This section searches for the biaxial strain in the (100) plane that brings the density of WMo2TeO12 (P4) to 5.67 g/cm³, to within 0.01 g/cm³, using PBEsol calculations in the unnamed plane-wave code. Runs are possible at -2.25, -1.5, -0.75 and 0 %, and not at any setting in between.

The first run, at -1.5 %, gives 5.60 g/cm³. Here the value is too low, and stretching a crystal usually lowers its density. This points to -2.25 % as the next setting, which yields 5.67 g/cm³. The result lies within the tolerance, and the search stops here.